The share of N replaced by C at which ZrN (NiAs type) reaches a target mean nearest-neighbour distance

The question here is which share of N replaced by C gives ZrN (NiAs type) a mean nearest-neighbour distance of 2.2944 Å, to within 0.0030 Å. Calculations with PBEsol, run in the unnamed plane-wave code, are used to answer it. Calculations are available only at the following settings: 0, 33.3, 66.7, 83.3 and 100 %.

Run 1 is made at 83.3 %. It gives 2.3131 Å. The result exceeds the target. With only one run the direction is unclear, so 100 % is tried as a second point and gives 2.3343 Å. From the last two results a linear estimate of 69 % follows. The nearest available setting to this is 66.7 %, which gives 2.3105 Å. The last two runs, joined by a straight line, point to roughly 44 %. The closest setting that can be used is 33.3 %, and it yields 2.2963 Å. The result lies close enough to the target of 2.2944 Å, and the search stops after four runs.